Calculations with SevenNet-l3i5 in SevenNet 0.13.0 are used to find out which share of B replaced by Cl brings the distance to the site's neighbours of BaB6 (Pm-3m) to 2.2496 Å, to within 0.0300 Å. Calculations can only be carried out at the following settings: 0, 2.08, 4.17 and 8.33 %.

The value at 0 %, the first setting tried, is 1.7787 Å.

Since the first result was too low and it came from the setting at the very end of the range, the search had to move in the only direction left. This led to 4.17 %, which gave 2.2327 Å. With this value inside the tolerance, the search is finished.